At which strain along [010] under uniaxial stress does the volume per atom of Al5Cu4Ag (C2/m) reach 14.424 Å³, within 0.010 Å³? Calculations with PBE+D3(BJ) in CP2K 2026.2 answer this. Calculations are available only at the following settings: 0, +1.2, +2.4 and +3.6 %.

At 0 %, the result is 14.355 Å³. So far the result is too low. It is known that stretching a crystal usually gives it more volume. The search therefore continues with +1.2 % and obtains 14.417 Å³. The result is close enough to the target of 14.424 Å³, and the search stops here.